Among 12 crystals of space group P3m1, one is wanted with an effective hole mass of 0.740 mₑ, give or take 0.040 mₑ. The effective hole mass comes from PBEsol calculations in VASP 6.6.1, run for one candidate at a time. Earlier calculations already give the minimum direct gap for every candidate, as listed here.

\begin{tabular}{lr}
\hline
candidate & minimum direct gap (eV) \\
\hline
Al2InAs3 & 0.79 \\
ScAlGa2N4 & 2.59 \\
BaTiO3 & 2.12 \\
YAlP2 & 1.52 \\
Zn3Be3Se5S & 2.03 \\
ScGaP2 & 1.39 \\
YGa2In3N6 & 0.81 \\
BaZn2AsP & 0.47 \\
Be5CdSe6 & 1.42 \\
Zn6BeHgS8 & 1.21 \\
Zn6Te2Se3S & 0.37 \\
YScO3 & 4.03 \\
\hline
\end{tabular}

As a guide, earlier results show that crystals of space group P3m1 with a larger minimum direct gap mostly have a larger effective hole mass. The first candidate is BaZn2AsP, and its effective hole mass comes out as 0.173 mₑ. Too low. Moving to a larger minimum direct gap, the next choice is Zn6BeHgS8 (1.21 eV), which yields 0.742 mₑ. This crystal is within the tolerance, and the search is complete.